We look for the biaxial strain in the (100) plane at which NiPdPt2Si4 (Pm) has a mean nearest-neighbour distance of 2.3765 Å, within 0.0010 Å. The runs use MACE-MPA-0 in MACE. Only the following settings are available for calculation: -2, -1, 0, +1 and +2 %.

First run: 0 %, result 2.3877 Å. The last result is too high, and stretching a crystal usually moves its atoms apart. Accordingly, -1 % is tried next. It yields 2.3812 Å.

Fitting a straight line to the last two runs gives roughly -1.7 %. The closest setting is -2 %, where the value is 2.3739 Å. The search ends without a match. The neighbouring settings -2 % and -1 % give results on either side of 2.3765 Å, and both lie outside the tolerance. The nearer of the two is -2 % (2.3739 Å). Linear interpolation places the target at about -1.6 %.